Which of 15 films that contain tellurium has an electron affinity of 3.968 eV, within 0.070 eV? The electron affinity is calculated for one candidate at a time, with r2SCAN in GPAW. Listed below, for each candidate, is the band gap as obtained in earlier calculations.

| candidate | crystal structure | film | band gap (eV) |
|---|---|---|---|
| Cd3Te2Se(010) | Imm2 | 20.2 Å | 1.31 |
| Sn3Te2Se(010) | C2/m | 13.1 Å | 0.69 |
| Zn3Te2Se(11-20) | P3m1 | 4.3 Å | 2.89 |
| HgCdTe2(11-20) | P3m1 | 6.9 Å | 1.76 |
| Zn3TeSeS(100) | Imm2 | 6.1 Å | 1.97 |
| Tl2CdGeTe4(100) | I-42m | 12.5 Å | 1.05 |
| Bi2TeO2(101) | I4/mmm | 11.4 Å | 0.86 |
| SrCaTe2(110) | P4/mmm | 12.9 Å | 2.24 |
| SnPb2Te2Se(11-20) | P-3m1 | 8.9 Å | 0.94 |
| GaIn3Te2Se2(100) | C2 | 4.1 Å | 1.67 |
| BaSrTe2(001) | – | 13 Å, Ba at the surface | 1.99 |
| Cd2TeSe(11-20) | P3m1 | 6.7 Å | 2.08 |
| Ge2SnTe2Se(11-20) | P3m1 | 6.3 Å | 0.82 |
| MgCd2Te2Se(11-20) | P3m1 | 4.5 Å | 2.74 |
| Cd3TeSeS(100) | Imm2 | 6.5 Å | 1.60 |

Earlier results for films that contain tellurium show that those with a larger band gap mostly have a smaller electron affinity. This was used to guide the choice of candidates. The first candidate is Zn3TeSeS(100), and its electron affinity comes out as 3.530 eV. A crystal with a smaller band gap is required, as the last value is too low. Cd3TeSeS(100), whose band gap is 1.60 eV, yields 3.977 eV. The target 3.968 eV is thereby met, so this crystal was taken as the one looked for.